Finding the right biaxial strain in the (10-10) plane for the mean nearest-neighbour distance of Zn3CdS4 (P3m1)

We looked for the biaxial strain in the (10-10) plane that brings the mean nearest-neighbour distance of Zn3CdS4 (P3m1) to 2.369 Å, with a tolerance of 0.001 Å, using PBE in the unnamed code. Our choice was restricted to the settings we could actually run, which were -0.75, 0, +0.75 and +1.5 %.

The run at +0.75 % comes out at 2.387 Å. So far the value is too high. We know that stretching a crystal usually moves its atoms apart, so the next step was −0.75 %, which gave 2.369 Å. This is close enough to 2.369 Å, and we are done after two runs.